A crystal with a density of 13.156 g/cm³, within a tolerance of 0.200 g/cm³, is sought among 11 crystals of space group P-6m2 that contain carbon. Calculations are performed one crystal at a time, with PBEsol in VASP.

Known values of the mean atomic mass for all candidates are given in the following table.

\begin{tabular}{lr}
\hline
candidate & mean atomic mass (u) \\
\hline
NbAlWC & 78.9 \\
KCaCO3F & 22.6 \\
Zr2CN & 52.1 \\
RuMoCN & 55.8 \\
TiWC2 & 63.9 \\
ZrTa8AlC6 & 102.4 \\
Zr4AlGaC2 & 60.7 \\
MgTiInC & 49.8 \\
Co4AsC2Cl & 46.3 \\
TiNbAlC & 44.9 \\
ZrVC2 & 41.5 \\
\hline
\end{tabular}

Among crystals of space group P-6m2 that contain carbon, a higher mean atomic mass has mostly been found together with a higher density in earlier results, and the search is guided accordingly.

Starting with TiNbAlC, a value of 5.366 g/cm³ was obtained.

To bring the value up, the next pick had a higher mean atomic mass. It was NbAlWC, whose mean atomic mass was 78.9 u, and the result was 9.589 g/cm³.

As the last result is too low, ZrTa8AlC6, with a higher mean atomic mass (102.4 u), was calculated next and gave 13.045 g/cm³.

The target of 13.156 g/cm³ is thereby met within the tolerance, and this crystal is identified as the one sought.